Strain along [11-20] under uniaxial stress as a means of setting the volume per atom of Mg2GeSnO6 (R3)

The aim is to determine the strain along [11-20] under uniaxial stress for which Mg2GeSnO6 (R3) attains a volume per atom of 10.886 Å³, within a tolerance of 0.010 Å³. The calculations are carried out in GPAW 26.7.0 with PBE. Calculations are available only at the following settings: -1, 0, +1 and +2 %.

Starting at 0 %, the value obtained is 10.854 Å³. So far the result is too low. It is known that stretching a crystal usually gives it more volume. The search therefore moves to +2 %, which yields 10.956 Å³. A straight line through the last two runs reaches the target at about +0.6 %. The nearest available setting is +1 %, which gives 10.904 Å³. Between the neighbouring settings 0 % and +1 % the result passes the target of 10.886 Å³, but neither setting comes within the tolerance. The setting +1 % gives the closest value, 10.904 Å³. Interpolating linearly, the target would be reached at roughly +0.6 %.